**Searching crystals of three elements for a given band gap**

Which of 10 crystals of three elements has a band gap of 3.78 eV, within 0.10 eV? We calculate the band gap with HSE06@PBE in GPAW 26.7.0, one candidate at a time. A relaxation with rev-vdW-DF2 precedes these calculations and fixes the crystal structures.

The following table lists the mean atomic mass of each candidate, which is known beforehand.

```
candidate	mean atomic mass (u)
ZnGeO2 (Cm)	42.50
Sn2S3O12 (R-3)	30.92
Ca3SnCl8 (P3m1)	43.55
As4Te3S3 (Cm)	77.87
W4Te7Se (P3m1)	142.29
AlBN2 (Cmm2)	16.45
ZnSnTe2 (R3m)	109.82
PtBrCl (Cc)	103.48
MgSiF6 (P4/mmm)	20.80
Al2SeS (R3m)	41.25
```

The choice of the next candidate follows a trend seen in earlier results for crystals of three elements: a higher mean atomic mass mostly comes with a smaller band gap. A first calculation, for Al2SeS, returns 1.99 eV. We are below the target and move to MgSiF6, whose mean atomic mass of 20.80 u is lower. This gives 3.83 eV. This is the crystal the search looks for, and the search ends after two runs.